### Effective hole mass search among crystals of two elements

Candidates: 10 crystals of two elements. Target effective hole mass 0.92 mₑ ± 0.08 mₑ. One calculation per candidate, r2SCAN+D3(BJ), GPAW.

From earlier calculations, band gap is already available for each candidate:

<table>
<tr><th>candidate</th><th>structure</th><th>band gap (eV)</th></tr>
<tr><td>AsCl3</td><td>P2_12_12_1</td><td>4.1</td></tr>
<tr><td>HgI2</td><td>P4_2/nmc</td><td>1.6</td></tr>
<tr><td>SiBr4</td><td>P2_1/c</td><td>4.7</td></tr>
<tr><td>HSe</td><td>P4_12_12</td><td>2.7</td></tr>
<tr><td>PbI2</td><td>CdI2 type</td><td>2.6</td></tr>
<tr><td>CdI2</td><td>P6_3mc</td><td>2.7</td></tr>
<tr><td>WS2</td><td>R3m</td><td>1.2</td></tr>
<tr><td>TeI</td><td>C2/m</td><td>0.9</td></tr>
<tr><td>MoSe2</td><td>R3m</td><td>1.0</td></tr>
<tr><td>SrF2</td><td>fluorite</td><td>7.7</td></tr>
</table>

Previous results for crystals of two elements: larger band gap, mostly larger effective hole mass. Used to order the candidates.

The first candidate, AsCl3, gives 3.41 mₑ. Too high, so the search moves to a smaller band gap. MoSe2, with 1.0 eV, gives 0.90 mₑ. This crystal fits. No further candidates checked.